The task is to find, among 16 crystals of four elements, a crystal with a density of 2.885 g/cm³ within 0.300 g/cm³. We use PBE in GPAW and treat the candidates one by one. The following table lists the mean atomic mass of each candidate, which is known beforehand.

```
candidate           mean atomic mass (u)
ZnCd2SeS2 (P3m1)                    72.2
Cd4BiAsCl2 (P3m1)                  100.6
CaNiPI (R3m)                        64.2
NaCuH2Se2 (Pccm)                    41.1
LaYAl2O6 (P4/mmm)                   37.8
ZrNbSiC (R3m)                       56.1
AlBPN (P3m1)                        20.7
Ga3SbAsP (Imm2)                     72.8
In2Au3SnBi3 (P3m1)                 174.0
Ca2TiSiO6 (P4/mmm)                  25.2
Fe3GeS4O (P-6m2)                    42.7
SrTaSi2Sn2 (Amm2)                   93.7
ZrHfSi2O8 (I-4)                     37.8
ZrHf3CN3 (I4mm)                     85.1
BaTi2SnO6 (P4mm)                    44.8
Ba2ScBiO6 (P4/mmm)                  62.5
```

Earlier calculations on crystals of four elements reveal a trend: the crystals with a higher mean atomic mass mostly show a higher density as well. The search follows this trend.

The search starts with ZrHfSi2O8. Its density is 6.262 g/cm³. This result is too high, so we turn to a crystal with a lower mean atomic mass: AlBPN, whose mean atomic mass is 20.7 u. It gives 2.945 g/cm³. The result meets the target of 2.885 g/cm³, so this crystal is the one sought.